## A crystal with a set density of states near the Fermi level, sought among crystals that contain platinum

The task is to find, among 11 crystals that contain platinum, a crystal whose density of states near the Fermi level is 1.76 states/eV per atom, with a tolerance of 0.06 states/eV per atom. Each candidate is calculated in turn using AM05 in Quantum ESPRESSO.

Previous calculations provide the volume per atom of each candidate, and the table below gathers them together.

| candidate | volume per atom (Å³) |
|---|---|
| CoPt (CsCl type) | 13.0 |
| AuPt (R-3m) | 15.8 |
| KPtF3 (cubic perovskite) | 16.2 |
| AlPt (R-3m) | 14.6 |
| Ni3Pt (Cu3Au type) | 11.5 |
| FeNi2Pt (P-3m1) | 12.0 |
| CuPt (R-3m) | 13.3 |
| AgPt (R-3m) | 15.5 |
| TiPtSi2 (Pmmm) | 13.8 |
| NiPt (R-3m) | 12.9 |
| Al2CuPt (P-3m1) | 15.8 |

Since earlier results for crystals that contain platinum show the density of states near the Fermi level mostly to be lower when the volume per atom is larger, the candidates are chosen with this in mind. The search begins with AlPt, for which the calculation gives 0.27 states/eV per atom. That is too low, so the next candidate is a crystal with a smaller volume per atom: Ni3Pt, whose volume per atom is 11.5 Å³. It gives 1.74 states/eV per atom. Since this agrees with 1.76 states/eV per atom, the crystal sought has been found, after two runs.